# TiCu (P4/nmm): pressure required for a given c-axis Drude plasma energy

At which pressure does the c-axis Drude plasma energy of TiCu (P4/nmm) come to 4.002 eV, within 0.006 eV? This is determined by calculations with PBEsol in the unnamed plane-wave code. No settings other than 0, 1.5, 3, 4.5 and 6 GPa can be run.

Starting at 4.5 GPa, the result is 4.085 eV. The value exceeds the target. To establish which way to go, a run at 6 GPa follows. It gives 4.123 eV. A straight line through the two latest points meets the target near 1.2 GPa, so 1.5 GPa is chosen. Result: 4.016 eV. The last step went the right way but not far enough. The next run, at 0 GPa, gives 4.002 eV. The search ends here, since the result is close enough to the target. Total: four runs.